At what share of Se replaced by S does the lattice parameter a of HfTeSe (single layer) come to 3.788 Å, within 0.003 Å? To answer this, we carried out PBE calculations with VASP 6.6.1. The setting can take only the values 0, 25, 50, 75 and 100 %, and no other values were available for the calculations.

A first run at 0 % gives 3.856 Å. Because the first run was made at an extreme setting and its value came out too high, the search can move in one direction only. With 50 %, the result is 3.826 Å. The last step helped but was not large enough. A run further on, at 100 %, gives 3.790 Å. The result falls within the tolerance, which completes the search after three runs.